Which strain along [100] under uniaxial stress gives Si2GeO6 (C2) a volume per atom of 12.811 Å³, within 0.020 Å³? Each run is a PET-MAD-S 1.6 calculation in UPET. Only the settings -3, -2, -1 and 0 % are open for runs.

At 0 % the calculation gives 12.998 Å³. The last result is too high, and stretching a crystal usually gives it more volume. The next run therefore uses -2 % and gives 12.842 Å³. Still short of the target. Going further, to -3 %, gives 12.759 Å³. The search ends without a match. -3 % and -2 % are neighbours among the available settings, and their results bracket 12.811 Å³ without either falling within the tolerance. Closest is -2 %, with 12.842 Å³. Linear interpolation puts the target at about -2.4 %.

The table gives every run in the order it was carried out.

| strain (%) | volume per atom (Å³) |
|---|---|
| 0 | 12.998 |
| -2 | 12.842 |
| -3 | 12.759 |